### Finding a crystal with a chosen formation energy among crystals that contain yttrium

Task: among 14 crystals that contain yttrium, find one with a formation energy of −0.5617 eV/atom, within 0.1000 eV/atom. I compute one candidate at a time, using PBEsol in VASP.

Each candidate's mean nearest-neighbour distance, taken from earlier calculations, is shown below.

<table>
<tr><th>candidate</th><th>structure</th><th>mean nearest-neighbour distance (Å)</th></tr>
<tr><td>KYTi2O6</td><td>I-42m</td><td>2.06</td></tr>
<tr><td>LiY3TeSeS3</td><td>P-6</td><td>2.51</td></tr>
<tr><td>Y3Sb2P</td><td>Immm</td><td>2.91</td></tr>
<tr><td>La3Y3Ta2O14</td><td>Pm</td><td>2.10</td></tr>
<tr><td>Y3AsSe3</td><td>R3m</td><td>2.88</td></tr>
<tr><td>BaY2PtO5</td><td>Immm</td><td>2.21</td></tr>
<tr><td>Y3GaN4</td><td>P3m1</td><td>2.15</td></tr>
<tr><td>Y2Br3Cl3</td><td>Pm</td><td>2.76</td></tr>
<tr><td>Y2MoN2O2</td><td>P-6m2</td><td>2.15</td></tr>
<tr><td>Y3H5C</td><td>P-62m</td><td>2.23</td></tr>
<tr><td>GdYPt2Sn2</td><td>R3m</td><td>2.84</td></tr>
<tr><td>YIn3Si2</td><td>P6/mmm</td><td>2.97</td></tr>
<tr><td>ErYInCd</td><td>F-43m</td><td>3.21</td></tr>
<tr><td>YSc2InN4</td><td>Pmmm</td><td>2.29</td></tr>
</table>

Earlier results for crystals that contain yttrium show that those with a larger mean nearest-neighbour distance mostly have a higher formation energy. I use this to choose candidates. I begin with KYTi2O6 and get a formation energy of −3.0996 eV/atom. Below target. The next choice is Y3Sb2P, with a larger mean nearest-neighbour distance of 2.91 Å, giving −1.3108 eV/atom. Too low a result was obtained, and the next candidate, ErYInCd, was picked for its larger mean nearest-neighbour distance of 3.21 Å. Its result is −0.5019 eV/atom. So this is the one, and I stop here.